The task is to find, among 13 crystals that contain boron, a crystal with an effective hole mass of 0.594 mₑ, to within 0.030 mₑ. Each candidate is calculated separately with PBEsol in VASP 6.6.1.

Earlier calculations provide a useful starting point. The table lists the band gap of every candidate.

```
candidate         band gap (eV)
AlB2As3 (I-4m2)             0.5
BPSe4 (I-4)                 0.9
AlB4N5 (R3m)                2.6
GaCu2BS4 (I-42m)            0.7
YGaBN3 (P3m1)               1.6
B5P4N (Cm)                  0.7
Sc2InB2N5 (R-3m)            0.4
Al2GaBP4 (Pmm2)             0.7
Sc3In4BN8 (P3m1)            0.5
Al2InBN4 (Pm)               2.3
Sc4AlBN6 (P3m1)             1.6
AlB3N4 (P-43m)              3.4
GaB4As5 (Cm)                0.4
```

For crystals that contain boron, earlier results suggest a pattern. Where the band gap is larger, the effective hole mass is mostly larger as well. We let this guide the search.

Our first calculation is for AlB4N5. The effective hole mass is 0.982 mₑ. Too high. To bring the value down, we move to a smaller band gap. The next candidate is YGaBN3 with 1.6 eV, and it gives 0.621 mₑ. That value is near enough to the target, and we stop here with this crystal.